The task is to pick, from 10 crystals that contain gallium, the one whose Debye temperature is 481 K within 10 K. We work through the candidates one by one, using PET-OMAD-S in UPET.

From earlier calculations, we already know the mean nearest-neighbour distance of each candidate. They are listed here.

| candidate | structure | mean nearest-neighbour distance (Å) |
|---|---|---|
| Ga2PN | P-4m2 | 2.0965 |
| GaInSbN | Pmm2 | 2.2081 |
| GaIn4As3N8 | P3m1 | 2.0492 |
| AlGa2In3N6 | Cm | 1.9830 |
| Y2GaSn2As | Amm2 | 2.9280 |
| GaIn5As3P3 | Cm | 2.5185 |
| Ga2InAs3 | Imm2 | 2.4796 |
| ZnGaInTe4 | I-4 | 2.6674 |
| GaAlSb2 | C2/m | 2.7968 |
| Sc2GaAg | P4/mmm | 2.9037 |

A useful pattern from earlier results: among crystals that contain gallium, a larger mean nearest-neighbour distance mostly comes with a lower Debye temperature. We will use this as a guide. First up is Y2GaSn2As, for which we obtain 225 K. The result is below the target. Following the rule of thumb, we move to a smaller mean nearest-neighbour distance and choose GaIn4As3N8 (2.0492 Å), which gives 281 K. To bring the value up toward the target, we try AlGa2In3N6, with a smaller mean nearest-neighbour distance of 1.9830 Å. The result is 489 K. This crystal matches the target closely enough, and the search is complete.